### Reaching a chosen minimum direct gap in YScAl2O6 (P-3m1) by adjusting biaxial strain in the (10-10) plane

For YScAl2O6 (P-3m1), we search for the biaxial strain in the (10-10) plane that yields a minimum direct gap of 4.088 eV, allowing a deviation of 0.006 eV. Each trial is a calculation with PBE in VASP. Runs can be made at -0.5, 0, +0.5 and +1 %, but not at values in between or beyond these.

At 0 %, the initial run gives a value of 4.122 eV. This is too high, and a single run does not tell us which way to move, so a second run is made at -0.5 %. It gives 4.158 eV. From the last two points, a straight line hits the target at about +0.47 %. Running at +0.5 %, as close as the settings allow, yields 4.084 eV. This meets the target of 4.088 eV within the tolerance, and so the search is finished.